## Searching over the biaxial strain in its plane for a wanted mean nearest-neighbour distance in Al5InTe3Se3 (single layer)

The aim is to find the biaxial strain in its plane at which Al5InTe3Se3 (single layer) has a mean nearest-neighbour distance of 2.522 Å, to within 0.002 Å. The runs use LDA in CP2K. The choice is limited to 0, +1, +2 and +4 %. Settings in between can't be run.

At 0 %, the result is 2.513 Å. The value so far is too low. Since stretching a crystal usually moves its atoms apart, the next setting to try is +1 %. It gives 2.522 Å. That matches 2.522 Å within the tolerance, so no more runs are needed.